# Data on YNbO4 (Cmmm): pressure and the resulting effective hole mass

Runs with r2SCAN in VASP 6.6.1 are used to find the pressure at which YNbO4 (Cmmm) has an effective hole mass of 2.088 mₑ, to within 0.008 mₑ. Calculations are available only at the following settings: 0, 3, 6 and 12 GPa.

A first calculation at 0 GPa gives 2.253 mₑ. The first run was made at a setting at one end of the range, and its value was too high, so only settings on one side remain. The next run therefore uses 6 GPa, which gives 2.155 mₑ. Drawing a straight line through the last two results gives about 10.1 GPa for the target. The run is made at 12 GPa, the nearest available setting, and yields 2.086 mₑ. The result agrees with the target of 2.088 mₑ within the tolerance, so the search stops here.

For reference, the runs described above are tabulated here in the order in which they were performed.

```json
[
  {"pressure (GPa)": 0, "hole mass (mₑ)": 2.253},
  {"pressure (GPa)": 6, "hole mass (mₑ)": 2.155},
  {"pressure (GPa)": 12, "hole mass (mₑ)": 2.086}
]
```